For HfPtS4 (P2/m), the task is to tune the strain along [100] under uniaxial stress until the volume per atom is 21.009 Å³, within 0.030 Å³. Each setting is calculated with PET-MAD-S 1.6+D3(BJ) in UPET 0.3.1. The setup allows runs at -1.5, 0, +1.5 and +3 % only, and nothing in between.

Our first calculation was done at 0 %. It gives 20.537 Å³. Our current value was too low. Physics helps here: stretching a crystal usually gives it more volume. That fixes the side of the next setting, +1.5 %, and the run there gave 20.765 Å³. A straight line through the last two runs reaches the target at about +3.1 %. The nearest setting available is +3 %, and it gives 21.004 Å³. This result is inside the tolerance, so the search is complete.